Which strain along [11-20] under uniaxial stress brings the volume per atom of CdCl2 (R-3m) to 25.164 Å³, give or take 0.020 Å³? The calculations below, done with PBE+D3(BJ) in VASP, settle it. Runs were only possible at -2, -1, 0, +1 and +2 %, so the answer is limited to those points.

A first run at -2 % yields 24.837 Å³.

The value so far is too low. Since stretching a crystal usually gives it more volume, the next setting to try is -1 %, which gave 24.927 Å³.

From a linear estimate through the last two runs, the target should be near +1.6 %. The closest available setting, +2 %, gives 25.168 Å³.

That matches 25.164 Å³ within tolerance, so the search is done.